### Finding the isotropic strain that gives TiO2 (rutile) a chosen pressure

The question here is at which isotropic strain the pressure of TiO2 (rutile) reaches 21 GPa, within 1 GPa. We answer it with LDA calculations in the unnamed code. Keep in mind that runs are possible only at -3, -2.4, -1.8, -1.2 and -0.6 %, and at no other setting.

First we try -1.8 %. The result is 15 GPa. The result is too low. It helps to recall that compressing the lattice raises the pressure. Following that, we try -3 %, which gives 28 GPa.

A straight line through the two most recent points crosses the target at about -2.35 %. Running at the nearest setting, -2.4 %, gives 22 GPa. Close enough, so no further runs are needed.